At which thickness of a film with (100) faces does the mean nearest-neighbour distance of TiSi (Pnma) reach 2.433 Å, within 0.001 Å? Calculations with r2SCAN+rVV10 in the unnamed plane-wave code answer this. Calculations are available only at 6.5, 9.8, 13.1 and 16.3 Å.

A first calculation at 16.3 Å yields 2.457 Å.

A result that is too high at an extreme setting leaves settings on one side only. The search therefore continued with 9.8 Å. This run gave 2.448 Å.

The last run came closer without reaching the target. The search continues to 6.5 Å. This yields 2.433 Å.

This is close enough to the target. The search took three runs in all.